# Which pressure gives the wanted lattice parameter b for ZrNbSi2 (Pmmm)

The question was which pressure brings the lattice parameter b of ZrNbSi2 (Pmmm) to 3.7892 Å, give or take 0.0030 Å. I answered it with PET-OMAD-S runs in UPET 0.3.1. The calculations can only be done at 0, 2.5, 5, 7.5 and 10 GPa, so those are the values to pick from.

The starting point was 5 GPa, which gave 3.7999 Å. The value is too high. From physics, pressure usually shortens the lattice parameters. So the next run uses 7.5 GPa. The result is 3.7891 Å. This lies within the tolerance of the target. The search took two runs. Interpolating between runs, exactly 3.7892 Å would be reached at about 7.48 GPa.